The goal is a crystal with a Debye temperature of 223 K, within 7 K, from a pool of 10 crystals of space group I4/mmm. Calculations with SevenNet-l3i5, run in SevenNet, check the candidates one by one.

From earlier calculations, the mean nearest-neighbour distance of each candidate is already known:

| candidate | mean nearest-neighbour distance (Å) |
|---|---|
| YSc2N3 | 2.238 |
| Cu2Pt2Te3S | 2.675 |
| ZrH2 | 2.092 |
| AlPd7 | 2.742 |
| Ni2IrSi6 | 2.369 |
| Cs2CdCl4 | 2.906 |
| Ca5Te4O | 2.808 |
| BaTiSb2 | 3.080 |
| Eu3In2O5F2 | 2.299 |
| CoCu2 | 2.470 |

Among crystals of space group I4/mmm, a larger mean nearest-neighbour distance has mostly gone with a lower Debye temperature in earlier results, and the search uses this to pick candidates. For Eu3In2O5F2, the first candidate, the result is 293 K. That is too high, so the next candidate should have a larger mean nearest-neighbour distance: Ni2IrSi6, at 2.369 Å. It gives 278 K. A straight line through the last two results puts the target at a mean nearest-neighbour distance of about 2.626 Å. Of the crystals left, Cu2Pt2Te3S comes nearest, at 2.675 Å, and gives 216 K. The value lies within the tolerance, which makes this crystal the answer to the search.